Calculations with PET-OMat-S in UPET 0.3.1 show at which biaxial strain in the (11-20) plane the volume per atom of TaCo6W (P-6m2) comes to 11.63 Å³, within 0.02 Å³. Only the settings -0.75, 0, +0.75 and +1.5 % are available for runs.

At 0 %, the first run yields 11.75 Å³.

A value that is too high calls for a change of setting. Since stretching a crystal usually gives it more volume, the change went toward −0.75 %. This gave 11.64 Å³.

The value falls within the tolerance. The search took two runs in all.